### Finding a crystal with a chosen Debye temperature among crystals that contain titanium

Using PBEsol calculations in the unnamed plane-wave code, one crystal at a time, we look among 12 crystals that contain titanium for a Debye temperature of 345.25 K, within 20.00 K.

For each candidate we already know the mean atomic mass, as shown in the following table.

```
candidate     structure  mean atomic mass (u)
Sr2HfTiO6          Amm2                    50
SrTi2SnO6        P4/mmm                    40
Ti5Ni3           P4/mmm                    52
TiNbMo2         Heusler                    83
SrTiNiAs2         I-4m2                    69
TiNb2Si2         P4/mbm                    58
TiPd7             Fm-3m                    99
Ti2VC3             Immm                    30
HfTiSi2Ge2         F222                    71
ZrTi3Co4Sb4       P-43m                    80
TiPt3        Cu3Au type                   158
TiTaC2           P4/mmm                    63
```

For crystals that contain titanium, earlier results indicate that mean atomic mass and Debye temperature mostly run against each other. A higher mean atomic mass tends to mean a smaller value of Debye temperature, and we let this steer the search.

The search opens with Ti5Ni3, whose Debye temperature is 391.26 K. Since the result is too high, we choose TiTaC2, whose mean atomic mass of 63 u is higher. The calculation gives 721.33 K. The step to TiTaC2 went against the rule of thumb and away from the target. The mean atomic mass alone does not settle the matter, so we go on. Since the result is too high, we choose TiPd7, whose mean atomic mass of 99 u is higher. The calculation gives 348.70 K. The result meets the condition, so this is the crystal sought, found after three runs.